Here is the question. At which biaxial strain in the (100) plane does the mean nearest-neighbour distance of BaCa2Ti3O9 (Cmmm) reach 2.104 Å, within 0.001 Å? We answer it with rigid-ion Morse calculations in LAMMPS. There are runs at 0, +0.5, +1 and +1.5 %. Those are the only settings we can use.

The first run is at +1.5 %. It gives 2.109 Å. Right now we are too high. From physics, stretching a crystal usually moves its atoms apart. So the next run should use +0.5 %. That run gives 2.099 Å.

Draw a straight line through the last two runs. It hits the target at about +1.00 %. The nearest setting we can use is +1 %, and it gives 2.104 Å. This is close enough to 2.104 Å. We are done, after three runs.